The task is to find, among 11 crystals of space group P-4m2 that contain sulfur, a crystal whose band gap is 1.476 eV within 0.060 eV. Calculations with WC in FLEUR treat one candidate after another. Before these calculations, the crystal structures had been relaxed with PBEsol. The candidates and their known mean atomic masses are as follows.

| candidate | mean atomic mass (u) |
|---|---|
| MgZnS2 | 38.5 |
| Hg2SeS | 128.1 |
| Cd2TeS | 96.1 |
| Zn2SeS | 60.4 |
| ZrHfS4 | 66.3 |
| MgPbS2 | 73.9 |
| ZnHgS2 | 82.5 |
| HfWS4 | 81.8 |
| CdHgS2 | 94.3 |
| Cd2SeS | 84.0 |
| Zn2TeS | 72.6 |

Earlier results for crystals of space group P-4m2 that contain sulfur show that those with a higher mean atomic mass mostly have a smaller band gap. This guides the choice among the candidates.

For MgZnS2, calculated first, the result is 2.524 eV. To lower the result, we choose Zn2TeS, whose mean atomic mass of 72.6 u is higher. The calculation gives 0.864 eV. A straight line through the last two results puts the target at a mean atomic mass of about 60.0 u. Of the remaining candidates, Zn2SeS comes nearest, with 60.4 u, and it gives 1.509 eV. This result lies within the tolerance, which identifies the crystal being searched for.